## A target shear modulus among crystals of three elements

Which of 15 crystals of three elements has a shear modulus of 84.23 GPa, within 2.00 GPa? Candidates are calculated one at a time, using PET-OMAD-S in UPET.

Each candidate has a volume per atom from earlier calculations. These are listed below.

```
candidate              volume per atom (Å³)
La2Be3P4 (P-6m2)                       21.7
LiZnAs (half-Heusler)                  16.9
HfInAg2 (Heusler)                      18.6
InAuPd2 (P-3m1)                        16.7
TiVB2 (Amm2)                            9.6
InAu2Sn (P-6m2)                        22.1
Zn3CdS4 (P-43m)                        20.5
SrCo2Si2 (I4/mmm)                      15.9
GaInAs2 (R3m)                          25.5
Hf2SiGe3 (C2)                          16.9
Sc4BiSb3 (Pm-3m)                       24.8
HfNi2Si2 (I4/mmm)                      13.3
Lu3ZrP4 (Pm-3m)                        19.4
KAg3Cl4 (Pm-3m)                        22.2
Al2InN3 (P3m1)                         12.1
```

Earlier results for crystals of three elements show a trend. Those with a larger volume per atom mostly have a lower shear modulus. This guides the choice.

First up: LiZnAs, with a calculated shear modulus of 41.46 GPa.

Too low. Al2InN3, with a smaller volume per atom of 12.1 Å³, comes next. It yields 83.06 GPa.

This is the crystal sought. The search ends.